For HfSi2GeO8 (Pm), which biaxial strain in the (010) plane brings the minimum direct gap to 1.84 eV, within 0.01 eV? Each trial is a PBE calculation in SIESTA 5.4.2. The crystal structures were relaxed beforehand with PBEsol, a different method from the one used here. The available settings are -1.5, 0, +1.5 and +3 %. There are no runs at any other setting.

Starting point: +3 %, which gives 1.68 eV. We started at one end of the settings and landed too low. So the search continues on the only side left, with +1.5 %, giving 1.74 eV.

A linear estimate from the last two runs gives about -1.0 %. The closest available setting is -1.5 %, and it gives 1.96 eV. Draw a straight line through the last two points: it hits the target near +0.1 %. We take 0 %, the closest setting, and get 1.84 eV. That is within the tolerance, so the search stops here.

All runs so far, in the sequence in which they were made, are collected below.

| strain (%) | minimum direct gap (eV) |
|---|---|
| 3 | 1.68 |
| 1.5 | 1.74 |
| -1.5 | 1.96 |
| 0 | 1.84 |